This section determines, by MACE-MPA-0+D3(BJ) calculations in MACE 0.3.16, the biaxial strain in the (0001) plane for which the mean nearest-neighbour distance of WMoTeS3 (P3m1) is 2.4541 Å, within 0.0010 Å. The admissible settings for a run are limited to -4.5, -3, -1.5 and 0 %.

A first calculation at 0 % gives a value of 2.4688 Å. At this stage the result was too high. It is known that stretching a crystal usually moves its atoms apart. Accordingly, the search moved to -3 %, where the calculated value was 2.4536 Å. This satisfies the tolerance. In total the search comprised two runs. By interpolation between the calculated points, the setting for exactly 2.4541 Å is about -2.90 %.